Here I look among 11 crystals of space group C2/c for one with a minimum direct gap of 0.4 eV within 0.1 eV, calculating each candidate in turn with r2SCAN in GPAW.

I start from the mean nearest-neighbour distances found in earlier calculations, listed here for each candidate.

\begin{tabular}{lr}
\hline
candidate & mean nearest-neighbour distance (Å) \\
\hline
NiP2 & 2.20 \\
NaSbS2 & 2.57 \\
SiGe & 2.38 \\
CaC2 & 1.69 \\
SrC2 & 1.76 \\
LaNbSe4 & 2.59 \\
SiGe2 & 2.40 \\
PtP2 & 2.26 \\
LaNbS4 & 2.45 \\
MgC2 & 1.59 \\
Na2PbO2 & 2.20 \\
\hline
\end{tabular}

I choose using a trend from earlier results for crystals of space group C2/c: where the mean nearest-neighbour distance is larger, the minimum direct gap is mostly smaller. For SrC2, my first candidate, I obtain 2.9 eV. Too high. I move to a larger mean nearest-neighbour distance and choose LaNbS4 (2.45 Å), which gives 0.9 eV. The result is above the target. Next I try LaNbSe4, whose mean nearest-neighbour distance is larger (2.59 Å), and obtain 0.4 eV. This is the crystal I was looking for, found after three runs.